Screening crystals of space group I-42m by band gap

We look for a crystal among 12 crystals of space group I-42m with a band gap of 4.104 eV, to within 0.200 eV. Each candidate is calculated separately, using r2SCAN+D3(BJ)-ATM in the unnamed code.

Earlier calculations give the volume per atom of each candidate, listed in the table below.

```
candidate,volume per atom (Å³)
GaTlCu2S4,20.10
ZnAg2SnS4,22.62
Ge3SnS8,23.32
AlGaCu2S4,18.23
BaCaHf2O6,13.64
Cu2ZnSnS4,19.57
BaLi2GeSe4,25.40
BaCaSn2O6,13.25
K3TaO8,14.77
In4GeSb2Se,32.06
BaSrZr2O6,14.30
GeSn3S8,25.17
```

In earlier results for crystals of space group I-42m, the band gap has mostly been smaller where the volume per atom is larger, so the volume per atom serves as a guide for picking candidates.

1. The first candidate is GeSn3S8, and its band gap comes out as 1.354 eV.
2. The target lies above this result, so the search continues with K3TaO8, which has a smaller volume per atom of 14.77 Å³. It yields 3.980 eV.

The result for K3TaO8, 3.980 eV, lies within the tolerance, so we stop here. It took two runs to reach 4.104 eV.